Which of these 12 crystals of three elements reaches a Debye temperature of 295.33 K, within 20.00 K? Candidates are calculated singly with PBEsol in VASP 6.6.1. Start from volume per atom, known for each candidate from earlier calculations.

```
candidate         structure  volume per atom (Å³)
Hg2SeS                 P3m1                27.250
Al3Ni4Sn              Im-3m                12.642
Sr6HfO8               Fm-3m                17.058
SnSiO4                 Pmmm                10.146
ZrTi3N2                Amm2                12.968
Ti2TaB6                R-3m                 8.610
TaGaPt         half-Heusler                17.934
La3YS4                Pm-3m                23.503
CsPbBr3    cubic perovskite                40.468
BiTeSe                 C2/m                31.321
Ga5SbAs4                 Cm                23.777
NbVN2                  P3m1                11.608
```

Earlier results for crystals of three elements show that a larger volume per atom mostly goes with a lower Debye temperature. This guides the choice. The first candidate is Sr6HfO8, with a Debye temperature of 424.58 K. The result is above the target, so we move to a larger volume per atom and take La3YS4, at 23.503 Å³. Result: 327.18 K. A linear estimate places the target at about 25.611 Å³ in volume per atom. Of the remaining crystals, Hg2SeS (27.250 Å³) is nearest. Result: 152.40 K. The last two results, on a straight line, meet the target at a volume per atom of about 24.186 Å³. Nearest among those left: Ga5SbAs4, 23.777 Å³, giving 312.98 K. This crystal meets the tolerance and ends the search.